Which of the crystals of space group P2_1 that contain oxygen has the wanted lattice parameter a

This entry searches 10 crystals of space group P2_1 that contain oxygen for one with a lattice parameter a of 5.752 Å, allowing 0.030 Å. I calculate candidates in turn with LDA, using VASP.

The mean atomic mass of each candidate is already known and is listed below.

| candidate | mean atomic mass (u) |
|---|---|
| ZrTiO4 | 33.8 |
| SiGeN2O | 28.9 |
| ZrNbO4 | 41.4 |
| ZrGeO4 | 38.0 |
| ZrHfO4 | 55.6 |
| ZrHfTeSO2 | 76.9 |
| Zr2TeSO2 | 62.4 |
| TiSiN2O | 24.0 |
| SiGeO4 | 27.5 |
| Hf2TeSO2 | 91.4 |

For crystals of space group P2_1 that contain oxygen, earlier results suggest that a higher mean atomic mass mostly goes with a larger lattice parameter a, and the choice of candidates follows this.

First candidate: SiGeO4, with a lattice parameter a of 4.893 Å.

That is too low, so the next candidate should have a higher mean atomic mass: ZrHfTeSO2, with 76.9 u. It gives 5.747 Å.

This is the crystal that was looked for, so the search ends here.